Finding the biaxial strain in the (0001) plane at which Si5Sn (P3m1) reaches a chosen mean nearest-neighbour distance

Using GPAW 26.7.0 with LDA, several runs were made to find the biaxial strain in the (0001) plane at which Si5Sn (P3m1) has a mean nearest-neighbour distance of 2.3674 Å, allowing a difference of 0.0006 Å. Only a fixed set of settings is available for the runs, namely -1, -0.5, 0, +0.5 and +1 %.

A first run is made at 0 %, and it gives 2.3698 Å. The current result is too high. From physics it is known that stretching a crystal usually moves its atoms apart. Following this, the next run used −0.5 % and gave 2.3671 Å. This is within the tolerance of the target, so the search ends here.